The target is a density of 11.6 g/cm³ for Ta4N5 (I4/m), with a tolerance of 0.3 g/cm³. The setting varied is the share of Ta replaced by Nb. Each run uses r2SCAN in VASP. Calculations are available only at 0, 25, 50, 75 and 100 %.

A first calculation at 50 % yields 10.1 g/cm³. The result is too low. A single run cannot show the direction. The next run is at 75 %, and it gives 8.7 g/cm³.

By a straight line through the last two results, the target lies at about 23 %. Of the available settings, 25 % is nearest. It yields 11.6 g/cm³. The tolerance is met. The search took three runs in total.